The question is at which pressure the minimum direct gap of Si3SnO8 (C2/m) reaches 5.60 eV, within 0.02 eV. I answer it with HSE06 calculations in VASP. The geometries had been relaxed with PBEsol before I ran these calculations. My calculations are restricted to the settings 0, 3, 6 and 9 GPa, so I cannot evaluate any value in between.

I begin with a run at 3 GPa and obtain 5.46 eV. The value is too low, but I do not yet know the direction. At 9 GPa, I obtain 5.75 eV. The linear estimate from the last two runs is about 5.9 GPa. The closest setting is 6 GPa. It gives 5.61 eV. With this the target is met, and I close the search after three runs.